Tuning the lattice parameter c of ZnSiP2 (I-42d) by share of P replaced by As

The study seeks the share of P replaced by As at which ZnSiP2 (I-42d) has a lattice parameter c of 10.71 Å, within 0.02 Å. We run r2SCAN in the unnamed code to find it. Runs are available at 0, 25, 50, 75 and 100 % and at no other setting.

A first calculation at 100 % gives 10.93 Å.

With the first run at an end setting already too high, the search continues in the one direction left open. It tries 50 % and obtains 10.70 Å.

The result lies within the tolerance, which ends the search after two runs.

From an interpolation between the runs, we estimate that 52.2 % gives exactly 10.71 Å.